Finding the pressure that gives CaAg2S2 (P-3m1) a set onset of strong absorption

We want to find the pressure at which the onset of strong absorption of CaAg2S2 (P-3m1) reaches 2.496 eV, within 0.020 eV. We answer this with calculations using LDA in Elk. The structures used here come from an earlier relaxation with HSE06. Only the following settings are possible for the runs: 0, 5, 10 and 20 GPa.

The first result, at 5 GPa, is 2.640 eV. The result is too high. One run is not enough to show the direction. So we also run at 10 GPa, which gives 2.747 eV. The last two runs give a linear estimate of about -1.7 GPa. The nearest available setting is 0 GPa. It gives 2.506 eV. This is within the tolerance, and the search is finished.